## Selecting, from crystals of space group P3m1, a crystal of given maximum zone-centre phonon frequency without LO shift

The question considered here is which of 9 crystals of space group P3m1 reaches a maximum zone-centre phonon frequency without LO shift of 180 cm⁻¹ to within 20 cm⁻¹. Calculations in UPET with PET-OMat-S address it, candidate by candidate.

The following table lists the mean nearest-neighbour distance of the candidates, taken from earlier calculations.

| candidate | mean nearest-neighbour distance (Å) |
|---|---|
| CdGePN | 2.07 |
| Zn4Cd4Te7Se | 2.68 |
| CrRuN2 | 1.90 |
| MnCrBiP | 2.50 |
| Al3CuIr | 2.49 |
| ZnCd5Se3S3 | 2.56 |
| EuGeN2 | 2.02 |
| Al6PN5 | 1.94 |
| In2Au2Bi | 2.87 |

As earlier results for crystals of space group P3m1 show, those with a larger mean nearest-neighbour distance mostly have a lower maximum zone-centre phonon frequency without LO shift, and this relationship informs the order in which candidates are examined.

The first candidate is CdGePN, with a maximum zone-centre phonon frequency without LO shift of 685 cm⁻¹. This value is too high, so a crystal with a larger mean nearest-neighbour distance is considered next: In2Au2Bi, whose mean nearest-neighbour distance is 2.87 Å. It gives 127 cm⁻¹. A straight line through the last two results places the target at a mean nearest-neighbour distance of about 2.79 Å. Of the remaining candidates, Zn4Cd4Te7Se comes nearest, with 2.68 Å, and it gives 179 cm⁻¹. As this value is within the tolerance of the target, the search is concluded, and this crystal is the one sought.